We search for the share of Al replaced by B that sets the density of AlAs (zinc blende) to 4.669 g/cm³ within 0.080 g/cm³. Each run uses PET-OMAD-S in UPET. Calculations are available only at 0, 25, 50, 75 and 100 %.

At 50 %, the first calculation yields 4.317 g/cm³.

This value is too low. One run does not show the direction, so we try 100 %. It gives 5.220 g/cm³.

The last two runs define a straight line. This line meets the target at about 69 %. We use 75 %, the nearest available setting, and obtain 4.689 g/cm³.

The target, 4.669 g/cm³, is thus met within the tolerance. In total the search took three runs.